At which share of Mn replaced by Cr does the mean nearest-neighbour distance of Mn2Ga (I4/mmm) reach 2.4434 Å, within 0.0030 Å? We answer this with r2SCAN calculations in GPAW. Calculations are available only at 0, 25, 50, 75 and 100 %.

At 100 %, the result is 2.4507 Å. The opening run at an extreme setting came out too high, which leaves settings on one side only. At 75 %, the value is 2.4342 Å. Between the adjacent settings 75 % and 100 %, the result crosses the target of 2.4434 Å without either falling within tolerance. 100 % is closest, with 2.4507 Å. Linear interpolation gives about 89 %.